Which of 14 films that contain copper has a work function of 5.691 eV, within 0.030 eV? We calculate the work function for one candidate at a time with PBE in Quantum ESPRESSO. Below is the mean nearest-neighbour distance for each candidate. These values come from earlier calculations.

\begin{tabular}{lrrr}
\hline
candidate & crystal structure & film & mean nearest-neighbour distance (Å) \\
\hline
Al3CuAg(11-20) & P3m1 & 4.3 Å & 2.583 \\
Ta2AlCu(110) & Pmmm & 7.0 Å & 2.771 \\
InCuAgPd(11-20) & P3m1 & 7.6 Å & 2.626 \\
Co3NiCu2(100) & C2/m & 6.2 Å & 2.465 \\
Al4CuRh(100) & I422 & 12.1 Å & 2.514 \\
Al2CoCu(110) & Cmme & 6.4 Å & 2.451 \\
NiCu5(010) & C2/m & 5.4 Å & 2.514 \\
CuAu2(0001) & P-3m1 & 20.1 Å & 2.681 \\
CrCuF4(100) & Cmmm & 6.8 Å & 1.965 \\
Cu3Pt(111) & Cu3Au type & 8.6 Å & 2.603 \\
NiCu(110) & CsCl type & 10.0 Å & 2.434 \\
CuAuSnBi(11-20) & P3m1 & 8.9 Å & 2.698 \\
LaCuAg(11-20) & P-6m2 & 11.5 Å & 2.808 \\
Cu3Pd(111) & Cu3Au type & 6.4 Å & 2.591 \\
\hline
\end{tabular}

Among films that contain copper, a larger mean nearest-neighbour distance mostly goes with a smaller work function. Earlier results show this, and the search uses it. The search begins with Al3CuAg(11-20), which gives 4.385 eV. This falls short. The next candidate, CrCuF4(100), has a smaller mean nearest-neighbour distance of 1.965 Å. Its result is 5.686 eV. This crystal is the match. The search took two runs.